## Finding the biaxial strain in the (10-10) plane at which ZnS (wurtzite) reaches a given band gap

For ZnS (wurtzite), the biaxial strain in the (10-10) plane was sought at which the band gap equalled 1.967 eV to within 0.010 eV. The runs used PBE in VASP 6.6.1. Calculations could be carried out only at -1, 0, +1 and +2 %.

A first calculation was made at 0 %. The result was 2.077 eV. The value was above the target. Since one run gave no direction, a second run followed at +2 %, giving 1.845 eV. A straight line through the last two runs reached the target at about +0.9 %. The nearest setting available was +1 %, which gave 1.962 eV. This met the tolerance, and no further runs were needed. In total, three runs were made.